Which share of Ti replaced by Hf brings the heat capacity at 300 K of TiN (rock salt) to 19.05 J/(K·mol of atoms), within 0.10 J/(K·mol of atoms)? Calculations with PBEsol, done in VASP, settle this. Calculations can be done at 0, 25, 50, 75 and 100 % and at no other setting.

At 75 %, the first run gives 19.87 J/(K·mol of atoms). Above the target. One point gives no direction. Second run at 50 %: 19.66 J/(K·mol of atoms). The step helped, but more is needed. At 25 %, the run gives 19.29 J/(K·mol of atoms). A linear estimate from the last two runs gives about 9 %. The run is made at 0 %, the nearest setting. Result: 18.62 J/(K·mol of atoms). The search ends without a match. The target 19.05 J/(K·mol of atoms) lies between the results for 0 % and 25 %. These are neighbouring settings. Both results miss the tolerance. Setting 25 % comes closest, at 19.29 J/(K·mol of atoms). Linear interpolation gives about 16 %.